This search goes through 13 films with (110) faces looking for an ionisation energy of 4.9 eV, within 0.1 eV. We run PBE in VASP on one candidate at a time.

For each candidate, the mean nearest-neighbour distance is known from calculations done before. The values are:

```
candidate       crystal structure                    film  mean nearest-neighbour distance (Å)
GaInN2(110)                 I-42d                   6.8 Å                               1.9660
Pb2SeS(110)                P4/mmm                   6.0 Å                               2.7538
MgGeP2(110)                 I-42d                   4.1 Å                               2.2980
SiO2(110)                       –  12 Å, O at the surface                               1.7399
Ba2S3(110)                 I4_1md                   8.6 Å                               2.6752
Na2Te(110)           antifluorite                  10.4 Å                               3.1000
BaSrCl2F2(110)               Imma                   4.3 Å                               2.6163
In2Ge2O7(110)                C2/m                  16.0 Å                               1.8428
BN(110)                         –   9 Å, B at the surface                               1.5264
NbCrO4(110)                I4_1md                   9.4 Å                               1.9001
Cs2GaAgF6(110)              Fm-3m                  12.7 Å                               2.2163
LiBO2(110)                  I-42d                   6.0 Å                               1.5357
AlSb(110)             zinc blende                  13.2 Å                               2.6861
```

We lean on earlier results for films with (110) faces, in which a larger mean nearest-neighbour distance mostly goes together with a lower ionisation energy.

The search opens with SiO2(110). Its ionisation energy is 8.0 eV. Too high. Going to a larger mean nearest-neighbour distance, we tried Na2Te(110) (3.1000 Å) and got 4.7 eV. Since we fell short, the next candidate is Pb2SeS(110), whose mean nearest-neighbour distance is smaller at 2.7538 Å. It comes out at 4.4 eV. The rule of thumb did not hold for Pb2SeS(110), whose result is further from the target. Other factors besides the mean nearest-neighbour distance play a part, so we keep going. To bring the value up to the target, we chose a crystal with a smaller mean nearest-neighbour distance, namely BaSrCl2F2(110) at 2.6163 Å. The result is 7.5 eV. Going by a linear estimate from the last two results, the target lies at a mean nearest-neighbour distance of about 2.7316 Å. The best match left is AlSb(110) at 2.6861 Å, giving 4.8 eV. This is the one we were looking for, found after five runs.